The task is to find which of 8 films that contain niobium has a surface energy of 2.823 J/m², within 0.070 J/m². The surface energy is calculated for one candidate at a time with r2SCAN+D3(BJ) in the unnamed code. Earlier calculations have already provided the mean nearest-neighbour distance of these candidates. They are listed here.

| candidate | crystal structure | film | mean nearest-neighbour distance (Å) |
|---|---|---|---|
| NbN(11-20) | NiAs type | 4.5 Å | 2.03 |
| LiNbO3(10-11) | R-3 | 17.3 Å | 1.90 |
| NbRh(101) | P4/mmm | 9.1 Å | 2.68 |
| Nb2O5(010) | Pmmn | 12.9 Å | 1.86 |
| Nb2As3P(010) | Cm | 10.0 Å | 2.53 |
| HfTaNbC3(010) | Imm2 | 9.0 Å | 2.17 |
| TaNbC2(110) | P4/mmm | 8.9 Å | 2.13 |
| NbAlO4(010) | Pbcn | 5.6 Å | 1.79 |

The search is guided by a trend seen in earlier results for films that contain niobium. Those with a larger mean nearest-neighbour distance mostly also have a higher surface energy.

The first candidate is LiNbO3(10-11), and its surface energy comes out as 1.076 J/m².

The target lies above this result, so the search continues with Nb2As3P(010), which has a larger mean nearest-neighbour distance of 2.53 Å. It yields 2.044 J/m².

The result is below the target. We move to a crystal with a larger mean nearest-neighbour distance, NbRh(101) at 2.68 Å, and obtain 2.862 J/m².

That settles it after three runs: this crystal is the one we were looking for.